This search looks for the biaxial strain in the (11-20) plane that brings the Fermi velocity of NbN (NiAs type) to 4.58 ×10⁵ m/s within 0.03 ×10⁵ m/s. All runs use PBE in VASP. For now, the runs are limited to the settings -3, -2, -1 and 0 %.

A first run at -3 % comes out at 5.09 ×10⁵ m/s. Starting from an end setting gave a result that is too high. The search therefore proceeds in the one direction left open, to -2 %, where the result is 4.96 ×10⁵ m/s. Next comes -1 %, further along the same direction, because the last step was too small. The result is 4.75 ×10⁵ m/s. Using a straight line through the two latest results gives about -0.2 %, and the run at 0 %, the nearest setting, gives 4.57 ×10⁵ m/s. That is close enough to 4.58 ×10⁵ m/s, and the search stops after four runs.

For reference, all runs carried out so far are collected here in the order they were made.

```
strain (%)  mean Fermi velocity (×10⁵ m/s)
-3                                    5.09
-2                                    4.96
-1                                    4.75
0                                     4.57
```